Calculations with PBEsol in the unnamed code are used to search 11 films that contain oxygen. The target is an ionisation energy of 7.357 eV, with a tolerance of 0.090 eV. One candidate is calculated at a time. Each candidate's band gap is available from earlier calculations. These values appear in the table that follows.

\begin{tabular}{lrrr}
\hline
candidate & crystal structure & film & band gap (eV) \\
\hline
SnO2(001) & rutile & 4.8 Å & 0.522 \\
LaBiO4(001) & C2/c & 6.2 Å & 0.822 \\
GeO2(100) & rutile & 17.7 Å & 1.853 \\
Al2SiGeO7(010) & Cm & 11.8 Å & 2.922 \\
TiO2(11-20) & P6\_222 & 12.4 Å & 3.234 \\
BaScIO2(100) & Cmcm & 12.1 Å & 1.693 \\
MgZn3O4(11-20) & R3m & 4.8 Å & 1.804 \\
Ba2FeBiO6(110) & Fm-3m & 5.8 Å & 0.855 \\
TaNbO5(010) & P2\_1/m & 7.7 Å & 2.437 \\
AlInCu2O4(10-10) & P-3m1 & 10.6 Å & 0.460 \\
Na2HfZnO4(010) & C2/m & 7.8 Å & 1.624 \\
\hline
\end{tabular}

We draw on earlier results for films that contain oxygen. In these, a larger band gap usually comes with a higher ionisation energy. The search is guided accordingly.

The search starts with Na2HfZnO4(010), which gives 4.120 eV.

The result lies below the target. We therefore turn to a crystal with a larger band gap: Al2SiGeO7(010), at 2.922 eV. Its value is 7.135 eV.

Drawing a straight line through the last two points, we expect the target at a band gap of roughly 3.018 eV. We take TiO2(11-20) (3.234 eV), the nearest remaining. The result is 7.320 eV.

The search is complete after three runs. This is the crystal sought.